### Tuning the mean nearest-neighbour distance of ZnS (P6_3mc) by biaxial strain in the (0001) plane

The question is at which biaxial strain in the (0001) plane the mean nearest-neighbour distance of ZnS (P6_3mc) comes to 2.320 Å to within 0.001 Å. It is answered by calculations with LDA in SIESTA 5.4.2. Calculations can be carried out at the following settings only: 0, +1.2, +2.4 and +3.6 %.

At 0 % the first result is 2.312 Å.

At this stage the result is too low, and stretching a crystal usually moves its atoms apart. Setting +1.2 % is therefore run next. It gives 2.319 Å. With this result inside the tolerance, the search is concluded.